**Searching among crystals of three elements for a wanted volume per atom**

Which of 12 crystals of three elements has a volume per atom of 12.2 Å³, within 0.3 Å³? To find out, the volume per atom is calculated for one candidate at a time with HSE12s in the unnamed plane-wave code. Below, the candidates are listed together with their mean atomic mass, which is already known.

```json
[
  {"candidate": "NbW2Si6", "structure": "C222", "mean atomic mass (u)": 69.90},
  {"candidate": "Cu2GeSe3", "structure": "Imm2", "mean atomic mass (u)": 72.77},
  {"candidate": "In4CuPd", "structure": "P4/mmm", "mean atomic mass (u)": 104.87},
  {"candidate": "Ag4Au4Sn", "structure": "Imm2", "mean atomic mass (u)": 148.67},
  {"candidate": "NbRuGe", "structure": "P-6m2", "mean atomic mass (u)": 88.87},
  {"candidate": "NbMo2Si6", "structure": "C222", "mean atomic mass (u)": 50.37},
  {"candidate": "Ti2Pb2O5", "structure": "P4/mmm", "mean atomic mass (u)": 65.57},
  {"candidate": "MgGa3Pt", "structure": "I4mm", "mean atomic mass (u)": 85.71},
  {"candidate": "In4CoPd", "structure": "P4/mmm", "mean atomic mass (u)": 104.11},
  {"candidate": "Al2NiCu", "structure": "Heusler", "mean atomic mass (u)": 44.05},
  {"candidate": "Cu4PdSn", "structure": "C2", "mean atomic mass (u)": 79.89},
  {"candidate": "SrRhAs", "structure": "P6_3/mmc", "mean atomic mass (u)": 88.48}
]
```

Earlier results for crystals of three elements show that those with a higher mean atomic mass mostly have a larger volume per atom as well. This trend guides the choice of which candidate to try next.

The first candidate is NbMo2Si6, and its volume per atom comes out as 13.5 Å³. Because the last value is too high, the next candidate should have a lower mean atomic mass. Al2NiCu, at 44.05 u, is chosen and yields 12.4 Å³. Because this result meets the target of 12.2 Å³ within the tolerance, this crystal is the one the search was after.